Find one of 10 films with (11-20) faces whose surface energy is 0.533 J/m², within 0.100 J/m². You compute the candidates one after another using r2SCAN in VASP. Previous calculations supply the mean nearest-neighbour distance of all candidates, listed below.

| candidate | crystal structure | film | mean nearest-neighbour distance (Å) |
|---|---|---|---|
| Al3NiCu(11-20) | P-3m1 | 4.1 Å | 2.4242 |
| ZrNbC2(11-20) | R-3m | 9.6 Å | 2.1651 |
| YAlO3(11-20) | R-3c | 10.6 Å | 1.9318 |
| ZnCdSe2(11-20) | R3m | 6.2 Å | 2.4604 |
| MgSiN2(11-20) | R-3m | 5.7 Å | 1.8308 |
| ZnHgSeS(11-20) | P3m1 | 6.1 Å | 2.3620 |
| TiAlN2(11-20) | R-3m | 8.7 Å | 1.9923 |
| Cd2HgS3(11-20) | P3m1 | 4.1 Å | 2.4652 |
| InAlSb2(11-20) | P3m1 | 6.7 Å | 2.7056 |
| HfBe2(11-20) | P6/mmm | 5.7 Å | 2.3155 |

We pick candidates with a simple rule that holds for films with (11-20) faces: a larger mean nearest-neighbour distance usually comes with a lower surface energy.

1. The search begins with HfBe2(11-20). The calculation yields a surface energy of 2.684 J/m².
2. That is too high, so the next candidate has a larger mean nearest-neighbour distance: InAlSb2(11-20), with 2.7056 Å. It gives 0.489 J/m².

The value is close enough to 0.533 J/m², so this crystal is the answer.